### Finding the biaxial strain in the (001) plane at which Sr2HfTiO6 (Fm-3m) reaches a given band gap

The task is to determine at which biaxial strain in the (001) plane the band gap of Sr2HfTiO6 (Fm-3m) comes to 2.375 eV within 0.008 eV. Each run is a PBE calculation in CP2K. We are restricted to the settings 0, +0.8, +1.6 and +2.4 %, and no other runs can be performed.

Starting at 0 %, we find 2.492 eV.

With the first setting taken from one end of the range, the value it gives is too high, and so the search can only continue in one direction. Moving on to +0.8 %, we obtain 2.431 eV.

Drawing a straight line through the last two results, we expect the target near +1.53 %. We therefore run at +1.6 %, the closest setting available, and obtain 2.375 eV.

The result lies within the tolerance, and the search for 2.375 eV is complete after three runs.